At which share of Ca replaced by Sn does the lattice parameter a of Ca2Ta2O7 (Fd-3m) reach 10.6301 Å, within 0.0100 Å? Calculations with SevenNet-0 in SevenNet are used to answer this question. Calculations are available only at the following settings: 0, 25, 50, 75 and 100 %.

At 100 %, the starting point, the calculation returns 10.7403 Å. With the extreme setting of the first run giving too high a result, every remaining candidate lay on a single side of it. Of these, 75 % was tried next, and the calculation returned 10.6836 Å.

Drawing a straight line through the last two points places the target near 51 %. The run is made at 50 %, the nearest possible setting, and returns 10.6351 Å. This meets the target within the tolerance, and three runs were needed in all.